Determination of the biaxial strain in the (100) plane yielding a specified in-plane stress for Ti2AlGa (Cmmm)

The question is at which biaxial strain in the (100) plane the in-plane stress of Ti2AlGa (Cmmm) comes to 3.0 GPa, within 0.3 GPa. It was answered by calculations with PET-OMat-S using UPET 0.3.1. Calculations can be performed only at the following settings: -1.5, -0.75, +0.75 and +1.5 %.

At −1.5 %, the first calculation yielded −3.0 GPa. The result up to this point was too low. This, together with the fact that more stretching needs more tensile stress, led to −0.75 % being calculated next, and −1.5 GPa was obtained. A straight line through the last two runs reaches the target at about +1.50 %. The nearest available setting, +1.5 %, gave 2.9 GPa. With this, the target was reached to within the tolerance after three runs in total.